For Cs3YBr6 (Fm-3m), the pressure is sought that gives a volume per atom of 38.7 Å³ to within 0.5 Å³. Each setting is evaluated with PBEsol in Quantum ESPRESSO 7.5. Runs can be carried out at 0, 1.5, 3 and 6 GPa, and at no other settings.

The search begins at 0 GPa, where the result is 44.9 Å³. As the result is too high and pressure lowers the volume per atom, the search moves to 3 GPa. That run gives 38.8 Å³. In total two runs were needed, as this result falls within the tolerance.